The task is to find, among 12 antimony-doped crystals, one with a substitution energy of 1.52 eV, give or take 0.10 eV. Candidates are calculated one by one with PET-OMat-S in UPET.

Previous calculations supply the change in volume per atom of all the candidates, gathered in the table below.

```
candidate   crystal structure                      defect  change in volume (%)
Cu2ZnSnSe4              I-42m  Sb-doped, cell of 32 atoms                   1.2
GaCu2Bi                 P-6m2  Sb-doped, cell of 32 atoms                  -0.8
SiGe2SnO8                Imm2  Sb-doped, cell of 36 atoms                   1.8
Si7Ge9                   P3m1  Sb-doped, cell of 48 atoms                   1.1
CdAg2SiS4              Pmn2_1  Sb-doped, cell of 32 atoms                   3.2
LiFeP                  P4/nmm  Sb-doped, cell of 24 atoms                   3.9
In2AsP                 Pmn2_1  Sb-doped, cell of 32 atoms                   1.4
CuBi                NiAs type  Sb-doped, cell of 32 atoms                  -0.6
CdPbTe2                  R-3m  Sb-doped, cell of 28 atoms                  -0.2
MoSiC2                 P6_3mc  Sb-doped, cell of 32 atoms                   3.0
Ti3Pb2O8                 C2/m  Sb-doped, cell of 26 atoms                   0.4
NbWSi3Ge                   Pm  Sb-doped, cell of 24 atoms                   2.8
```

The choice is guided by what earlier results show for antimony-doped crystals: those with a larger change in volume per atom mostly also have a higher substitution energy. We start with Sb-doped GaCu2Bi, which gives -0.41 eV. The last result is too low. Going to a larger change in volume per atom means Sb-doped SiGe2SnO8, with 1.8 %, and its result is 1.54 eV. This is the crystal being sought, so the search ends here.